This search identifies, among 9 films with (0001) faces, a crystal whose minimum direct gap equals 0.658 eV within 0.090 eV, calculating one candidate at a time (PBEsol, VASP).

The mean nearest-neighbour distance of each candidate is known from earlier calculations, as listed below.

| candidate | crystal structure | film | mean nearest-neighbour distance (Å) |
|---|---|---|---|
| Te(0001) | P3_221 | 6.0 Å | 3.0313 |
| SrMgTi2O6(0001) | – | 9 Å, Sr at the surface | 1.9386 |
| CaMg2Sb2(0001) | – | 8 Å, Mg at the surface | 2.8560 |
| Ga3NO3(0001) | P6_3/m | 7.8 Å | 1.8140 |
| ScAl5O9(0001) | – | 13 Å, Sc at the surface | 1.8509 |
| C5S2O8(0001) | – | 8 Å, S at the surface | 1.4106 |
| CaMg2Bi2(0001) | P-3m1 | 15.2 Å | 2.9438 |
| Al2O3(0001) | – | 9 Å, Al at the surface | 1.7975 |
| MgTi2SnO6(0001) | – | 9 Å, Sn at the surface | 1.9155 |

Earlier results show that films with (0001) faces with a larger mean nearest-neighbour distance mostly have a smaller minimum direct gap. The selection follows this trend. The calculation begins with MgTi2SnO6(0001) and yields 3.046 eV. The result exceeds the target. Next is CaMg2Bi2(0001), with a larger mean nearest-neighbour distance of 2.9438 Å, which yields 0.596 eV. This crystal fulfils the requirement, and the search is complete after two runs.